**Screening of crystals that contain tin for a target value of band gap**

This search concerns 13 crystals that contain tin, of which one with a band gap within 0.10 eV of 1.31 eV is to be found. Each candidate is evaluated separately in GPAW 26.7.0 with GLLB-SC. These calculations start from structures relaxed with a different method, PBE. The table below lists the candidates together with their mean atomic mass, which is available beforehand.

| candidate | structure | mean atomic mass (u) |
|---|---|---|
| Si7SnC8 | Cm | 26 |
| CsSnBr3 | cubic perovskite | 98 |
| GeSnTe2 | Pm | 112 |
| Mg3SnPb2Se6 | C2/m | 90 |
| Mg2SnO4 | spinel | 33 |
| GeSnO4 | P-4m2 | 43 |
| AuSn2AsO6 | Pmm2 | 61 |
| ZnSnN2 | Pna2_1 | 53 |
| HfSiSnO6 | P2 | 47 |
| SnS2 | Fd-3m | 61 |
| GeSn2N4 | Pm | 52 |
| ZnSnAsP | Cc | 72 |
| AuSn2BiO6 | Pmm2 | 74 |

The choice of candidates is guided by earlier results for crystals that contain tin, in which a higher mean atomic mass mostly goes with a smaller band gap.

Starting with GeSnO4, a value of 2.22 eV was obtained. Since the value was above the target, ZnSnN2 was tried next, with a higher mean atomic mass of 53 u. The result was 0.73 eV. A linear estimate from the last two points places the target near a mean atomic mass of 49 u. The closest remaining candidate is HfSiSnO6, at 47 u, which yielded 6.60 eV. Joining the last two results by a straight line, the target corresponds to a mean atomic mass of approximately 52 u. The calculation for GeSn2N4, the nearest remaining candidate at 52 u, gave 1.30 eV. The target of 1.31 eV is thereby met within the tolerance, and this crystal is identified as the one sought.